AlInAs2 (P-4m2): locating a target minimum direct gap as a function of biaxial strain in the (001) plane

The biaxial strain in the (001) plane required for the minimum direct gap of AlInAs2 (P-4m2) to reach 1.25 eV, within a tolerance of 0.01 eV, is located by a series of G0W0@PBE runs in VASP 6.6.1. All calculations were carried out on structures previously relaxed with PBEsol. No settings other than -2.4, -1.2, 0, +1.2 and +2.4 % were available for the calculations.

At 0 %, a value of 1.36 eV is obtained. A value above the target is obtained, so a second point is required to establish the trend. At -2.4 %, 1.42 eV results.

The last step went in the wrong direction, so +1.2 %, on the other side, is tried next, giving 1.31 eV. The target is estimated at roughly +3.2 % by a straight line through the last two points. The calculation is performed at the nearest available setting, +2.4 %, giving 1.25 eV. The result falls within the tolerance, and the search was terminated at this point.